**ScGa3In2N6 (Cm): adjusting the share of Ga replaced by Al to reach a given effective hole mass**

We want to know the share of Ga replaced by Al for which the effective hole mass of ScGa3In2N6 (Cm) comes to 1.197 mₑ within 0.030 mₑ. Calculations with SCAN, carried out in VASP, will tell us. All calculations start from structures that were relaxed with PBE in a previous step. The calculations in this exercise can only be run at the following settings: 0, 33.3, 66.7 and 100 %.

Our first run is at 0 %, and it comes out at 0.497 mₑ. Run one took an extreme setting and fell short. Settings on one side are all that is left. Trying 33.3 % gives 0.706 mₑ. The last step went in the right direction but not far enough, so we go on to 66.7 %, which gives 0.951 mₑ. We are closer now, but not yet there, so we continue in the same direction to 100 % and obtain 1.181 mₑ. The result is within the accepted tolerance, so we can stop.